The aim here is to find the thickness of a film with (111) faces at which NiSi2 (fluorite) attains a density of states at the Fermi level of 0.338 states/eV per atom, to within 0.002 states/eV per atom. The density of states at the Fermi level is computed with PBE in CP2K. Calculations are available only at the following settings: 6.2, 9.3, 12.4 and 15.6 Å.

At 9.3 Å, the initial run returns 0.356 states/eV per atom.

The value lies above the target. Since one run alone cannot show the direction, we try 12.4 Å next and obtain 0.343 states/eV per atom.

That moved toward the target without reaching it. Continuing in the same direction to 15.6 Å gives 0.339 states/eV per atom.

With the result now inside the tolerance, the search ends. It required three runs in all.